**The minimum direct gap of films that contain selenium and a search for a set value**

Among 15 films that contain selenium, we look for one with a minimum direct gap of 1.68 eV, to within 0.08 eV. Candidates are calculated one after another with LDA in SIESTA.

Previous calculations supply the mean nearest-neighbour distance for all candidates. They are collected in the following table.

| candidate | crystal structure | film | mean nearest-neighbour distance (Å) |
|---|---|---|---|
| SnPb2TeSe2(110) | I4/mmm | 9.2 Å | 2.9810 |
| Hg3TeSe2(110) | – | 7 Å, Se at the surface | 2.6867 |
| MgZnSeS(11-20) | P3m1 | 12.1 Å | 2.3714 |
| Pb2SeS(100) | P4/nmm | 4.3 Å | 2.7684 |
| Sc2SeC(11-20) | R3m | 5.6 Å | 2.1835 |
| HgSe(110) | zinc blende | 13.0 Å | 2.5896 |
| GeSnTeSe(11-20) | R3m | 8.3 Å | 2.7002 |
| Cd2TeSe(100) | Pmn2_1 | 4.5 Å | 2.6160 |
| ZnSe(10-10) | – | 10 Å, Se at the surface | 2.4119 |
| Y3P3Se2O10(100) | – | 10 Å, Se at the surface | 1.7401 |
| MgZnSe2(10-10) | P6_3mc | 3.6 Å | 2.4039 |
| Pb2TeSe(11-20) | R-3m | 8.9 Å | 2.9136 |
| GeSnSe2(110) | Cmc2_1 | 4.2 Å | 2.6390 |
| Bi2SeO2(101) | I4/mmm | 11.2 Å | 2.3800 |
| Zn2TeSe(11-20) | R3m | 6.2 Å | 2.4592 |

Earlier results hold a useful trend for films that contain selenium. Their minimum direct gaps mostly fall as their mean nearest-neighbour distances rise, so a larger mean nearest-neighbour distance points to a smaller minimum direct gap, and this guides the choice.

The calculation for HgSe(110), the first candidate, gives 0.44 eV.

Too low, so we move to a smaller mean nearest-neighbour distance. For Sc2SeC(11-20), with 2.1835 Å, the result is 0.97 eV.

The result is too low. With a smaller mean nearest-neighbour distance of 1.7401 Å, Y3P3Se2O10(100) is next and gives 1.73 eV.

That meets the tolerance. The search ends here after three runs.